Here's the question. At what biaxial strain in the (0001) plane does the minimum direct gap of NaInO2 (R-3m) reach 1.900 eV, within 0.010 eV? We answer it with PBEsol calculations in FLEUR MaX-R8.1. We can't pick any setting we like. We can run at 0, +1.2, +2.4 and +3.6 %, and only there.

First run: 0 %. Result: 2.104 eV. The first run used the extreme setting. Its value came out too high. That leaves one direction. We try +1.2 % and get 2.040 eV. The straight line through the last two results reaches the target near +3.8 %. So next is +3.6 %, the closest we have. That gives 1.895 eV. That is close enough to 1.900 eV. The search is done after three runs.

Here is the full list of runs, in the order they were done.

| strain (%) | minimum direct gap (eV) |
|---|---|
| 0 | 2.104 |
| 1.2 | 2.040 |
| 3.6 | 1.895 |